**Target density of GaAlN2 (Cm): determination of the biaxial strain in the (001) plane**

Calculations with PBEsol in VASP determine the biaxial strain in the (001) plane at which the density of GaAlN2 (Cm) comes to 4.86 g/cm³, within 0.01 g/cm³. The choice of setting is restricted to -2.4, -1.6, -0.8 and 0 %.

At 0 %, the first result is 4.74 g/cm³. Because stretching a crystal usually lowers its density, a value that is too low calls for a move to −0.8 %. That setting gives 4.79 g/cm³. The last two runs, joined by a straight line, reach the target at about −1.92 %. The run at −1.6 %, the nearest setting, yields 4.84 g/cm³. Right direction, too short a step. The next run, further on at −2.4 %, gives 4.90 g/cm³. No setting meets the tolerance. The target 4.86 g/cm³ lies between the results for −2.4 % and −1.6 %, but neither is close enough. The nearest is −1.6 %, with 4.84 g/cm³. Linear interpolation reaches the target at about −1.87 %.